This search looked for a crystal among 8 crystals of space group P3m1 with a density of states near the Fermi level of 0.451 states/eV per atom, within 0.007 states/eV per atom. The density of states near the Fermi level was computed one candidate at a time, with MS-PBEl in VASP. The following table gives the mean nearest-neighbour distance of the candidates, which had been calculated earlier.

```
candidate,mean nearest-neighbour distance (Å)
NbAlN2,1.9482
NbGaN2,1.9907
TiMoSiC3,1.9567
V3Al2WC2,2.2079
TiCrSiC3,1.9344
TiWSiC3,1.9556
NbVN2,1.9107
WMoN2,1.9916
```

Earlier results showed a trend for crystals of space group P3m1: those with a larger mean nearest-neighbour distance mostly had a higher density of states near the Fermi level. This guided which candidate was tried.

The first candidate was TiCrSiC3, with a calculated density of states near the Fermi level of 0.193 states/eV per atom. This was too low, so a crystal with a larger mean nearest-neighbour distance was chosen next: V3Al2WC2, whose mean nearest-neighbour distance was 2.2079 Å. It gave 0.548 states/eV per atom. Since the result was above the target, I moved to a smaller mean nearest-neighbour distance and took WMoN2 (1.9916 Å). This gave 0.650 states/eV per atom. Contrary to the rule of thumb, the result for WMoN2 was further from the target. So the mean nearest-neighbour distance was not all that counted, and I carried on with the search. To bring the value down, a candidate with a smaller mean nearest-neighbour distance was needed. The choice was NbAlN2, at 1.9482 Å, and its result was 0.448 states/eV per atom. This was the crystal that was being looked for, so the search ended.